## Selection of a crystal from crystals of space group R32 by its formation energy

For 11 crystals of space group R32, the aim is to find one with a formation energy of −3.463 eV/atom (tolerance 0.100 eV/atom). The formation energy was obtained one candidate at a time, using r2SCAN in GPAW.

The mean atomic mass is already known for every candidate and is listed below.

| candidate | mean atomic mass (u) |
|---|---|
| BaTiAl2O6 | 34 |
| BaZrAl2O6 | 38 |
| YSc2AlO6 | 30 |
| SrAl2SnO6 | 36 |
| SrTi2B2O7 | 26 |
| TiAl2PbO6 | 41 |
| TiNb5N6 | 50 |
| Ta3Al2W3 | 144 |
| Ba3Al3SiGe2 | 74 |
| ZrAl2PbO6 | 45 |
| BaHfAl2O6 | 47 |

Among crystals of space group R32, mean atomic mass and formation energy mostly rise together according to earlier results. This trend was used to pick the next candidate.

Ta3Al2W3 was calculated first and gives −0.139 eV/atom. As the result is above the target, ZrAl2PbO6 was chosen next for its lower mean atomic mass (45 u). This gives −2.770 eV/atom. To bring the result down, YSc2AlO6 was tried, having a lower mean atomic mass of 30 u. It gives −3.475 eV/atom. This is therefore the crystal that was being looked for, with the target of −3.463 eV/atom met within tolerance.